### Determination of the pressure at which GaAs (Pa-3) attains a given lattice parameter a

The lattice parameter a of GaAs (Pa-3) is to be brought to 6.86 Å, with a tolerance of 0.01 Å, by varying the pressure. All values are obtained from PBEsol calculations in VASP 6.6.1. The settings at which a calculation may be performed are restricted to 0, 1, 2 and 4 GPa.

First, the calculation is carried out at 0 GPa. The result is 6.93 Å. The next setting is fixed by the observation that pressure usually shortens the lattice parameters. As the present value is too high, the run is made at 2 GPa. It gives 6.87 Å. The required value, 6.86 Å, is reproduced within the tolerance, and the search is concluded.